We search for the biaxial strain in the (0001) plane that sets the band gap of MoSeS (P-6m2) to 0.72 eV within 0.01 eV. Each run uses LDA in VASP 6.6.1. Calculations are available only at -2.25, -1.5, -0.75 and 0 %.

At 0 %, the first calculation yields 0.70 eV. The first run used a setting at one end of the range and gave a value that is too low. Only settings on one side remain. The next run therefore uses -0.75 %, which gives 0.75 eV. Settings -0.75 % and 0 % are adjacent, and their results enclose the target of 0.72 eV. Neither is within the tolerance. The search therefore ends without a match. The nearest result is 0.70 eV, obtained with 0 %. Interpolation suggests about -0.30 %.